At which strain along [0001] under uniaxial stress does the band gap of Ba3AsPO8 (R3m) reach 4.262 eV, within 0.005 eV? I ran PBEsol+D3 calculations in SIESTA 5.4.2 to find out. Before these calculations, the structures had been relaxed with r2SCAN. Calculations were possible at 0, +1.5, +3 and +4.5 %, and at no other settings.

First run at +4.5 %: 4.190 eV. First run: an extreme setting, and the value is too low. There is nothing further out in that direction, so the search moves the other way. +1.5 % gives 4.265 eV. This one is inside the tolerance, and the search ends with two runs. Interpolated, the setting for exactly 4.262 eV is about +1.62 %.